Which biaxial strain in the (001) plane gives TiS3 (P2_1/m) the volume per atom we want?

For TiS3 (P2_1/m), which biaxial strain in the (001) plane gives a volume per atom of 17.64 Å³, within 0.06 Å³? I find out by running PBE+D3(BJ) calculations in VASP 6.6.1. For this exercise, runs are possible at -1, 0, +1 and +2 % only.

My first run, at 0 %, gives 17.77 Å³.

The current result is too high. I use the fact that stretching a crystal usually gives it more volume to choose the side, and run −1 %. The result is 17.49 Å³.

The target of 17.64 Å³ falls between the results of the neighbouring settings −1 % and 0 %, and neither lies within the tolerance. So I end without a match and note 0 % as the closest, with 17.77 Å³. Drawing a straight line between the two results, I estimate about −0.5 %.